The target is a volume per atom of 10.31 Å³, with a tolerance of 0.60 Å³. We compute candidates from 12 crystals that contain tin one after the other, using r2SCAN+rVV10 in the unnamed code. Each candidate comes with a known mean atomic mass, as listed here:

| candidate | structure | mean atomic mass (u) |
|---|---|---|
| Sn2Pb2TeSe2S | P4/mmm | 121 |
| Sn2Sb2O5 | P-3m1 | 62 |
| GeSnTe2 | P4mm | 112 |
| Mg4SiGeSn2O12 | R3 | 31 |
| ScNbSn2F6 | Amm2 | 49 |
| SnSeS | P3m1 | 77 |
| GeSn3O4 | I4mm | 62 |
| HfTiSn2O6 | Pmm2 | 56 |
| AuPdSn8 | C222 | 125 |
| Zr3SnPb2O9 | P-3m1 | 63 |
| Ag2Sn | Cmcm | 111 |
| SnAsBr | P3m1 | 91 |

The choice follows a trend seen in earlier results for crystals that contain tin. Those with a higher mean atomic mass mostly also have a larger volume per atom.

For SnAsBr, the first candidate, we obtain a volume per atom of 28.44 Å³. This is too high, so we take a crystal with a lower mean atomic mass next: ScNbSn2F6, whose mean atomic mass is 49 u. It gives 15.75 Å³. A straight line through the two latest results points to a mean atomic mass near 31 u. Of the candidates left, Mg4SiGeSn2O12 (31 u) fits best. It gives 9.95 Å³. This crystal is the one the search looks for, and the search ends after three runs.